The target is a density of 4.514 g/cm³, with a tolerance of 0.400 g/cm³, among 16 crystals that contain iron. Each candidate is calculated in turn with SevenNet-l3i5 in SevenNet. The following table lists the known mean atomic mass of each candidate.

```
candidate       structure  mean atomic mass (u)
FeOsSb3As              Pm                114.38
FeW3B8               P3m1                 57.82
ScFeBi2O6              R3                 61.48
MgFe2O4              Cmcm                 28.57
Fe4O3F5              Amm2                 30.53
Fe4Si3Ge               R3                 47.53
FePd6Pt            P4/mmm                111.18
CaFe2PbO6          P4/mmm                 45.50
ZnAlFe2Co4         P4/nmm                 54.97
FeCo2Se4             C2/m                 69.94
FeSbS              P2_1/c                 69.89
KFeSe2               C2/c                 63.22
TaFeSb       half-Heusler                119.52
Ta2MnFe            P4/mmm                118.17
AlFe3C              Pm-3m                 41.31
MnFe2Pd5Pt4          Pmmm                123.25
```

Earlier results for crystals that contain iron show that those with a higher mean atomic mass mostly have a higher density. This guides the choice of candidates. For Fe4Si3Ge, the first candidate, the result is 6.962 g/cm³. Too high. The search turns to MgFe2O4, whose mean atomic mass of 28.57 u is lower, and finds 4.686 g/cm³. For MgFe2O4, the result of 4.686 g/cm³ meets the target. In total, two runs were needed.